Among 9 crystals that contain gallium, we want one whose maximum zone-centre phonon frequency without LO shift is 356.44 cm⁻¹, within 4.00 cm⁻¹. The maximum zone-centre phonon frequency without LO shift comes from PBE+D3(BJ) calculations in VASP, one crystal at a time. Earlier calculations provide one more number per candidate, the volume per atom. See the table.

| candidate | structure | volume per atom (Å³) |
|---|---|---|
| GaS | R-3m | 21.502 |
| Ga3InSe4 | P3m1 | 25.687 |
| GaInSeS | P-6m2 | 25.304 |
| Ga2TeS | P-6m2 | 25.667 |
| GaIn3TeSe3 | Pm | 29.403 |
| ScGaTeSe2 | R3m | 23.775 |
| ScGaO3 | P3m1 | 11.860 |
| Ga2TeSe | P3m1 | 27.064 |
| GaInSe3 | R3m | 25.429 |

This rule holds for crystals that contain gallium in earlier results: if the volume per atom is larger, the maximum zone-centre phonon frequency without LO shift is mostly lower. It guides the search. Candidate 1 is Ga3InSe4. We get a maximum zone-centre phonon frequency without LO shift of 295.53 cm⁻¹. Too low. We move to a smaller volume per atom and choose ScGaTeSe2, whose volume per atom is 23.775 Å³. The result is 267.63 cm⁻¹. The result for ScGaTeSe2 moved away from the target. This goes against the rule of thumb. So the volume per atom is not all that counts. We continue the search. I need a higher value, so I go to a crystal with a smaller volume per atom. For GaS, with 21.502 Å³, I get 358.93 cm⁻¹. The search ends here, after three runs. This is the crystal we looked for.